The question was what pressure brings the lattice parameter c of Ta2O5 (I4/mmm) to 9.341 Å, give or take 0.020 Å. I searched for the answer with MACE-MPA-0 in MACE. The settings available to me are 0, 2.5, 5 and 10 GPa, and nothing in between.

At 0 GPa, the first result was 9.453 Å.

The value so far was too high. Since pressure usually shortens the lattice parameters, I knew which side to go to, and the next run at 5 GPa gave 9.218 Å.

The last two runs, joined by a straight line, point to about 2.4 GPa. I went with 2.5 GPa, the closest I could do, which gave 9.345 Å.

Close enough to the target, so I stopped here.